### Finding the right biaxial strain in the (10-10) plane for a chosen mean nearest-neighbour distance in GaN (wurtzite)

The goal is a mean nearest-neighbour distance of 1.9494 Å for GaN (wurtzite), give or take 0.0005 Å. The question is what biaxial strain in the (10-10) plane gets there. We use PBEsol calculations in the unnamed code to find out. Runs were possible at a fixed set of settings only. These were 0, +1, +2 and +3 %.

The search begins at 0 %, with a result of 1.9457 Å. It is known that stretching a crystal usually moves its atoms apart. With the value too low, the search turns to +2 %. The result there is 1.9533 Å. A linear estimate puts the target at roughly +1.0 %. We try +1 %, the nearest setting, and get 1.9497 Å. The target is reached, and the search ends after three runs.